Matching a wanted formation energy within a set of crystals of three elements

The target is a formation energy of -0.41 eV/atom, within 0.06 eV/atom. There are 15 crystals of three elements to choose from. Each is calculated in turn with PBEsol in CP2K. Earlier calculations report the mean nearest-neighbour distance for all candidates. The values are collected in the following table.

| candidate | structure | mean nearest-neighbour distance (Å) |
|---|---|---|
| Co3PtGe4 | Pm | 2.37 |
| TiSiO4 | Pmma | 1.68 |
| CrMo2N3 | P-6m2 | 2.10 |
| SiAs2O7 | P6_3/m | 1.72 |
| Pt4SiGe3 | Pm | 2.48 |
| HfNiGe2 | Pmn2_1 | 2.49 |
| RbIn6Ni4 | P-6m2 | 2.68 |
| CoWSi | P3_112 | 2.47 |
| InAuTe2 | P3m1 | 2.76 |
| La3YN | Pm-3m | 2.81 |
| Hf2Si3Ge | C2 | 2.65 |
| BiVO4 | Cmmm | 1.95 |
| CdZnS2 | P-4m2 | 2.39 |
| MnInBr3 | R3m | 2.73 |
| Li2HgSn | F-43m | 2.95 |

Among crystals of three elements, a larger mean nearest-neighbour distance mostly goes with a higher formation energy. This follows from earlier results and guides the search.

First, TiSiO4 is calculated. The result is -2.86 eV/atom. The result is below the target. The next choice is Li2HgSn, with a larger mean nearest-neighbour distance of 2.95 Å. It gives -0.35 eV/atom. Li2HgSn meets the target with -0.35 eV/atom. This took two runs.